At which biaxial strain in its plane does the minimum optical phonon frequency of Bi2BrClO2 (single layer) reach 70.64 cm⁻¹, within 0.80 cm⁻¹? Calculations with LDA in CP2K 2026.2 answer this question. At present, runs can be set up at -2, -1, 0, +1 and +2 % only.

The first run, at 0 %, gives 67.36 cm⁻¹. Since the value is too low and the direction is not yet known, a second run follows at +1 %, giving 61.38 cm⁻¹. From a linear estimate through the last two runs, the target lies at about -0.5 %. The closest setting, -1 %, gives 70.87 cm⁻¹. This lies within the tolerance, and the search ends here.

For reference, the complete set of runs is tabulated here in chronological order.

| strain (%) | min. optical phonon at Γ (cm⁻¹) |
|---|---|
| 0 | 67.36 |
| 1 | 61.38 |
| -1 | 70.87 |